Using VASP 6.6.1 with PBEsol, we search for the share of Se replaced by S at which the mean nearest-neighbour distance of SrSe (rock salt) equals 3.048 Å to within 0.006 Å. Only the following settings can be computed: 0, 25, 50, 75 and 100 %.

The first run, at 0 %, gives 3.102 Å. Too high at the first, end-of-range setting. That leaves settings on one side only. The next, 25 %, gives 3.075 Å. Fitting a straight line to the last two points, we expect the target at roughly 50 %. The closest available choice, 50 %, yields 3.047 Å. The result is within the tolerance of the target value, so no further runs are needed. In total the search took three runs.